Calculations with PBEsol in VASP were used to find the biaxial strain in the (001) plane at which the density of Os2Bi2O7 (Fd-3m) is 10.86 g/cm³, within 0.01 g/cm³. There are no runs outside -0.75, 0, +0.75 and +1.5 %, so intermediate settings cannot be checked.

First run, at -0.75 %: 11.03 g/cm³. The value so far is too high. Since stretching a crystal usually lowers its density, the next setting to try is 0 %, which gives 10.94 g/cm³. A straight-line estimate through the last two runs gives about +0.67 %. Running the nearest setting, +0.75 %, yields 10.86 g/cm³. That is close enough to 10.86 g/cm³ to be within the tolerance, so no further runs are needed.